A worked search: formation energy across crystals of 5 elements

Among 10 crystals of 5 elements, we look for a formation energy of -2.1084 eV/atom. Anything within 0.1000 eV/atom will do. The formation energy comes from PBE calculations in GPAW, done for one candidate after another. To guide the choice, we use the mean atomic mass. It is known for all candidates, as listed below.

| candidate | mean atomic mass (u) |
|---|---|
| KNaLa2Sn4O12 (Pmm2) | 50 |
| Mg2Zn2Ge3SnO12 (R3) | 35 |
| ZnCdSn2PbS5 (I4mm) | 78 |
| HfTa2NbV2C4 (Pc) | 78 |
| MgPd2PtN3F3 (Pm) | 53 |
| Ge8Sn4Te8SeS3 (P3m1) | 94 |
| CsRbScInF6 (F-43m) | 49 |
| Cs2ZnCdBr3Cl3 (P3m1) | 79 |
| Hg3WPb3Sb2O14 (P321) | 82 |
| BaSr2Ti4PbO12 (P4/mmm) | 45 |

For crystals of 5 elements, past results show a trend. When the mean atomic mass is higher, the formation energy is mostly higher as well. We let this guide the search.

Candidate one is ZnCdSn2PbS5, with a result of -0.4422 eV/atom. Since the value exceeds the target, the next candidate should have a lower mean atomic mass. This is BaSr2Ti4PbO12, at 45 u, which yields -2.8874 eV/atom. From a straight line through the last two results, we expect the target near a mean atomic mass of 56 u. Among those left, MgPd2PtN3F3 is nearest, with 53 u. There we get -0.4400 eV/atom. Fit a straight line to the last two points. The target falls at a mean atomic mass of roughly 48 u. We pick CsRbScInF6 (49 u), the nearest one left. We get -3.0417 eV/atom. A linear estimate from the last two results points to a mean atomic mass near 50 u. The closest remaining candidate is KNaLa2Sn4O12, with 50 u. Its result is -2.0806 eV/atom. This crystal is the one we were looking for.